Searching among crystals that contain gallium for a chosen minimum direct gap

The task is to pick, from 15 crystals that contain gallium, a crystal with a minimum direct gap of 1.958 eV within 0.100 eV. We calculate the minimum direct gap with revTPSS in VASP, one candidate at a time. The table below lists the formation energy of each candidate, taken from earlier calculations.

| candidate | formation energy (eV/atom) |
|---|---|
| Cs2Ga2Br3Cl3 (Fmm2) | -1.3561 |
| Al2GaBN4 (I-42m) | -0.9990 |
| Sc3Ga3WO12 (R3) | -2.5358 |
| Ga3In3WO12 (R3) | -1.7324 |
| ScGaN2 (P3m1) | -0.9927 |
| Ga2TeS2 (I4_1md) | -0.5795 |
| Ga4InAs5 (I-4) | -0.2781 |
| Sc3GaIn4N8 (P3m1) | -0.5894 |
| AlGaInAs3 (P3m1) | -0.2847 |
| GaN (wurtzite) | -0.4946 |
| Al3GaB2As6 (P31m) | -0.1365 |
| AlGa4As5 (I-4) | -0.3387 |
| Al3Ga2As3P2 (Imm2) | -0.4278 |
| ScAlGa2N4 (P-42m) | -0.9268 |
| Al3Ga3WO12 (R3) | -2.2789 |

The choice is guided by a trend seen in earlier results for crystals that contain gallium: a higher formation energy mostly comes with a smaller minimum direct gap. The search opens with Sc3Ga3WO12, whose minimum direct gap is 3.334 eV. The result is too high. Following the rule of thumb, we pick Cs2Ga2Br3Cl3, which has a higher formation energy of -1.3561 eV/atom, and obtain 1.985 eV. This crystal is the one we were looking for, found after two runs.